### Which of the crystals of three elements has the wanted maximum zone-centre phonon frequency without LO shift?

Using PET-OMat-S in UPET, we calculate the maximum zone-centre phonon frequency without LO shift of 17 crystals of three elements one at a time until one comes to 413.52 cm⁻¹, within 20.00 cm⁻¹.

The following table summarises what earlier calculations tell us about the bulk modulus of each candidate.

| candidate | bulk modulus (GPa) |
|---|---|
| FeNiB8 (C2/m) | 231.3 |
| FeCo4Ni3 (P-4m2) | 182.0 |
| AlCo4W (F-43m) | 222.6 |
| VRuN2 (P4/mmm) | 296.0 |
| Nb4V2C3 (P-3m1) | 208.2 |
| CoCuSn2 (P-3m1) | 95.8 |
| Ru4SiSn3 (R3) | 150.1 |
| Pt2WMo (P4/mmm) | 270.2 |
| VAgTe2 (R-3m) | 49.8 |
| Mn2Ni5Pd (Pmmm) | 172.3 |
| Ni2Ir3Si10 (I4/mmm) | 164.4 |
| Ag4TeSe5 (I4/m) | 59.2 |
| MnFeCo2 (C2/m) | 151.4 |
| MnFe2Co (P-6m2) | 198.1 |
| GaIn5Sb6 (Pm) | 39.7 |
| Nb3V2N5 (R-3m) | 275.6 |
| TiTa3O8 (P2/m) | 220.8 |

Previous results for crystals of three elements point to a simple trend, in which those with a higher bulk modulus mostly also have a higher maximum zone-centre phonon frequency without LO shift. The choice of candidates follows this trend.

FeNiB8 goes first, with a maximum zone-centre phonon frequency without LO shift of 897.88 cm⁻¹.

The result is above the target, so we pick a crystal with a lower bulk modulus. VAgTe2, at 49.8 GPa, gives 196.26 cm⁻¹.

Drawing a straight line through the last two points, we expect the target at a bulk modulus of roughly 106.0 GPa. CoCuSn2, with 95.8 GPa, is nearest among those left. Its result is 229.11 cm⁻¹.

The result is below the target, so we pick a crystal with a higher bulk modulus. Ni2Ir3Si10, at 164.4 GPa, gives 403.85 cm⁻¹.

Its value matches the target of 413.52 cm⁻¹ within the tolerance, so this is the crystal the search was meant to find.